For Ti5Ga4 (P6_3/mcm), we search for the biaxial strain in the (0001) plane that yields a mean nearest-neighbour distance of 2.603 Å within 0.001 Å, running PBEsol calculations in the unnamed plane-wave code. Only the settings -2.4, -1.6, -0.8 and 0 % enter the calculations, so the answer must come from among them.

The first run, at 0 %, gives 2.621 Å.

The value so far is too high. Since stretching a crystal usually moves its atoms apart, the search moves to -1.6 %, which gives 2.604 Å. This meets the target of 2.603 Å within the tolerance, so no further runs are needed.